Our aim was to locate the biaxial strain in the (001) plane at which SiGe2SnO8 (C2/m) has a minimum direct gap of 2.754 eV, allowing a deviation of 0.020 eV, and we did this through a series of r2SCAN calculations in GPAW. Our runs are restricted to -1, -0.5, 0, +0.5 and +1 %, which means any answer must come from among these points.

Our starting point was 0 %, where the calculation gave 2.668 eV. Since the value was below the target and one run alone gave no indication of direction, we tried +1 % next and obtained 2.489 eV. From a linear estimate based on the last two runs we expected the target at about -0.48 %, so we ran at -0.5 %, the closest setting available, and obtained 2.761 eV. That is close enough to the target of 2.754 eV, and no further runs were needed.